# Finding the share of Zn replaced by Ga that gives Zn3Te2Se (Cm) its wanted lattice parameter c

This search targets a lattice parameter c of 10.0736 Å, within 0.0060 Å, for Zn3Te2Se (Cm). The variable is the share of Zn replaced by Ga, and PET-OMat-S+D3(BJ) calculations in UPET supply each value. We restrict the runs to 0, 5.56, 8.33 and 16.67 %, and no intermediate settings are computed.

Starting at 0 %, we find 10.0167 Å.

The initial run, at the extreme setting, undershoots. Since nothing lies further out, the search continues inward with 8.33 %, which returns 10.0703 Å. This meets the target of 10.0736 Å within the tolerance, so no further runs are needed.